### Locating the strain along [1-100] under uniaxial stress at which MoTeSe (P-6m2) attains a target minimum direct gap

The question addressed is which strain along [1-100] under uniaxial stress brings the minimum direct gap of MoTeSe (P-6m2) to 0.687 eV, within 0.005 eV. Answers are obtained from PBE+D3(BJ) calculations carried out in GPAW. Within this study, a crystal can be evaluated at 0, +0.75, +1.5 and +2.25 % only.

The first run, at +0.75 %, gives 0.657 eV.

As the result falls short of the target and its dependence on the setting is not yet known, a second point is taken at 0 %, which gives 0.689 eV.

This value satisfies the tolerance, and the search therefore ends.

An interpolation between runs places the exact value of 0.687 eV at approximately +0.047 %.